Which crystal fits? A target surface energy among films that contain manganese

There are 9 films that contain manganese to choose from. We look for one with a surface energy of 2.842 J/m², within 0.060 J/m². The surface energy is calculated with PBEsol in GPAW 26.7.0, one candidate at a time. The mean nearest-neighbour distance of each candidate was calculated earlier. The next table gives these values.

```
candidate	crystal structure	film	mean nearest-neighbour distance (Å)
NbMnP(010)	Pnma	3.6 Å	2.378
MnHgTeSe(11-20)	P3m1	8.8 Å	2.546
MnCdCoSi(110)	P4mm	3.9 Å	2.444
V2MnCo(110)	P4/mmm	8.1 Å	2.381
MnP(100)	Pnma	5.1 Å	2.279
Mn2Ga5(100)	P4/mbm	8.7 Å	2.548
Mn2SiGe(100)	P2_1	9.1 Å	2.353
MnNi2Sb(110)	Heusler	8.4 Å	2.498
MnFeGe2(100)	P2_1	4.6 Å	2.413
```

We know something about films that contain manganese from earlier results. When their mean nearest-neighbour distance rises, their surface energy mostly falls. So a candidate with a larger mean nearest-neighbour distance likely has a lower surface energy.

Mn2SiGe(100) is calculated first. Its surface energy is 1.896 J/m². The last result is too low. We therefore try MnP(100), whose mean nearest-neighbour distance of 2.279 Å is smaller. This gives 2.835 J/m². The result is close enough to the target. This crystal is the answer.